A search was made for the share of Zn replaced by Hg that brought the lattice parameter a of ZnCdTe2 (I-42d) to 8.9720 Å, within 0.0100 Å, using calculations with PBEsol in VASP 6.6.1. The calculations were restricted to 0, 25, 50, 75 and 100 %, and no other settings were available.

A first calculation was carried out at 50 % and gave 9.0461 Å. The result exceeded the target. With only one run, the direction of change was not yet known, so a further run was made at 75 %, which gave 9.1222 Å. A linear estimate from the last two runs placed the target near 26 %. The run was made at the closest available setting, 25 %, and gave 8.9759 Å. The value was within the tolerance, so the search concluded after three runs.